# Finding the pressure at which BaZrO3 (cubic perovskite) reaches a chosen density

This part asks at which pressure the density of BaZrO3 (cubic perovskite) comes to 6.184 g/cm³, with a tolerance of 0.020 g/cm³. To answer this, calculations were run with SevenNet-0 in SevenNet. Calculations can only be carried out at the following settings: 0, 3, 6 and 9 GPa.

A first run is made at 0 GPa, and it gives 5.962 g/cm³. The current result is too low. From physics it is known that pressure raises the density. Following this, the next run used 3 GPa and gave 6.076 g/cm³. A linear estimate from the last two runs gives about 5.8 GPa. The next run is therefore made at 6 GPa, the nearest available setting, and gives 6.183 g/cm³. The result is within the tolerance, so the search is complete after three runs.

The table below lists all the runs described above, in the order in which they were made.

```
pressure (GPa)  density (g/cm³)
0                         5.962
3                         6.076
6                         6.183
```